### Search for a target formation energy among crystals that contain cadmium

Which of 13 crystals that contain cadmium has a formation energy of -0.50 eV/atom, within 0.04 eV/atom? Candidates are calculated one at a time with AM05 in Quantum ESPRESSO. For each candidate, the volume per atom is already known from earlier calculations and is shown in the table.

```
candidate   structure  volume per atom (Å³)
Cd3Hg2Te5         R3m                  35.1
Cd4TeSe3        Pm-3m                  23.6
CdPbSeS        P4/mmm                  24.3
CdHgTeSe          R3m                  31.8
RbKCd2F6        Fm-3m                  17.5
Zn2CdO3         I-4m2                  13.2
MgBeCd2Te4       P3m1                  31.4
Cd2Hg2SeS3       P3m1                  26.3
CaCdAu2       Heusler                  20.4
MgCdS2           P3m1                  23.9
CaCdPt2       Heusler                  18.2
CaCdPd2       Heusler                  18.4
Hf3CdN4         Pm-3m                  11.7
```

For crystals that contain cadmium, earlier results indicate that the formation energy is mostly higher when the volume per atom is larger. This rule guided the next choice. The search begins with CdPbSeS, which gives -0.43 eV/atom. The value exceeds the target. Next is Cd4TeSe3, whose volume per atom is smaller, at 23.6 Å³. The result is -0.39 eV/atom. This result for Cd4TeSe3 does not follow the rule of thumb, as it is further from the target. Other factors besides volume per atom must matter. Because the result is too high, CaCdAu2 is calculated next, as its volume per atom of 20.4 Å³ is smaller. It gives -0.51 eV/atom. This is the crystal being searched for, and the search ends after three runs.